## How the share of As replaced by P can be chosen to give Al2SbAs (R3m) a required lattice parameter b

We wish to determine the share of As replaced by P that brings the lattice parameter b of Al2SbAs (R3m) to 4.172 Å, to within 0.004 Å. The calculations are made in UPET 0.3.1 with PET-OMat-S. The calculations can be carried out only at the following settings: 0, 33.3, 66.7 and 100 %.

We begin at 33.3 % and obtain 4.202 Å. Because the value is too high and one run gives no sense of direction, we make a second run, at 100 %. This gives 4.142 Å. If we draw a straight line through the last two runs, it meets the target at roughly 67 %. We therefore take the nearest available setting, 66.7 %, and obtain 4.172 Å. This lies within the tolerance, and we stop the search at this point.